Tuning the band gap of BN (P-6m2) by changing the biaxial strain in the (0001) plane

In this example, the question is at which biaxial strain in the (0001) plane the band gap of BN (P-6m2) reaches 4.70 eV, within 0.01 eV. To answer it, we run calculations with r2SCAN+rVV10 in VASP 6.6.1. Before you choose, check which settings are available. The calculations exist only for 0, +1, +2 and +3 %.

Our first try is at 0 %, and it gives 4.89 eV. The first run already used a setting at the end of the range, and its value came out too high. That leaves only the settings on one side of it, so the next run uses +2 %. It gives 4.77 eV. From the last two runs, a linear estimate puts the target at roughly +3.2 %. We take +3 %, the nearest available setting, and obtain 4.71 eV. This result is close enough to the target of 4.70 eV, and the search stops here after three runs.